Determination of the biaxial strain in the (0001) plane yielding a specified density for NbWSe3S (P3m1)

Calculations with PBE+D3(BJ) in VASP 6.6.1 were used to find the biaxial strain in the (0001) plane at which NbWSe3S (P3m1) attains a density of 7.359 g/cm³, within 0.020 g/cm³. Results can be obtained at 0, +1, +2 and +3 %, and at no other settings.

The search was begun at 0 %, where 7.610 g/cm³ was obtained.

Because stretching a crystal usually lowers its density, a value that is too high indicates on which side the next setting should lie. Accordingly, +2 % was tried, with a result of 7.361 g/cm³.

This lies within the tolerance, and the search was ended after two runs.